**Finding the biaxial strain in the (100) plane that gives Zn3CdSe2S2 (Cmm2) a chosen mean nearest-neighbour distance**

Target: a mean nearest-neighbour distance of 2.4061 Å for Zn3CdSe2S2 (Cmm2), within 0.0010 Å, reached by adjusting the biaxial strain in the (100) plane. Method: PBEsol, in VASP. The possible settings for a run are limited to 0, +0.8, +1.6 and +2.4 %, so the answer has to be found among these values.

Starting at 0 %, the result is 2.3902 Å. Because stretching a crystal usually moves its atoms apart, a result that is too low tells us which side to search next. The protocol takes +0.8 % and obtains 2.3994 Å.

A straight line through the last two runs reaches the target at about +1.38 %. The nearest available setting is +1.6 %, which gives 2.4065 Å. With this the target of 2.4061 Å is met within the tolerance, and the search is complete.